### Finding the shear strain between [001] and [010] that gives Zn2SeS (Cm) its target minimum direct gap

At which shear strain between [001] and [010] does the minimum direct gap of Zn2SeS (Cm) hit 2.678 eV, within 0.005 eV? We find out by running HSE06@PBE calculations in GPAW. All structures used here come from an earlier relaxation with PBEsol. We can run the calculations at 0, +1.8, +3.6 and +5.4 % and at no other settings.

First up is 0 %, giving 2.784 eV.

Too high at the very first setting, which was already at the edge of the range. So the search can only continue on one side, and +3.6 % is the next stop. It returns 2.722 eV.

A linear estimate from the last two points puts the target near +6.2 %, so we run the closest setting, +5.4 %, and get 2.675 eV.

Close enough to the target of 2.678 eV, so we are done after three runs.